From 15 crystals of space group I-4, a crystal with a minimum direct gap of 2.5 eV, within 0.2 eV, was sought. Each candidate was calculated individually with r2SCAN in VASP 6.6.1. These calculations were performed on structures previously relaxed with PBEsol.

The search was guided by the known mean atomic mass of each candidate, given in the table below.

| candidate | mean atomic mass (u) |
|---|---|
| CaZrHfPbO6 | 61.3 |
| Zr2HfSnS8 | 61.3 |
| LiGeBO4 | 22.1 |
| BaCdWMoO8 | 54.8 |
| Al2AsPO8 | 24.0 |
| Mg2SiSnN4 | 31.4 |
| AlBiO4 | 50.0 |
| GaInTe5 | 117.5 |
| LiZnPO4 | 23.9 |
| AlAsO4 | 27.7 |
| YV2InO8 | 36.1 |
| CuAuRe2O8 | 63.4 |
| SiGe5N8 | 35.9 |
| HfGe2SnO8 | 47.5 |
| Al2CuAgSe4 | 67.7 |

Earlier results for crystals of space group I-4 showed that those with a higher mean atomic mass mostly had a smaller minimum direct gap. This guided the choice of candidates.

A first calculation for Mg2SiSnN4 yielded a minimum direct gap of 3.0 eV. Since the value exceeded the target, the next candidate had a higher mean atomic mass. This was YV2InO8 (36.1 u), which gave 2.4 eV. At 2.4 eV, the value for YV2InO8 satisfied the target.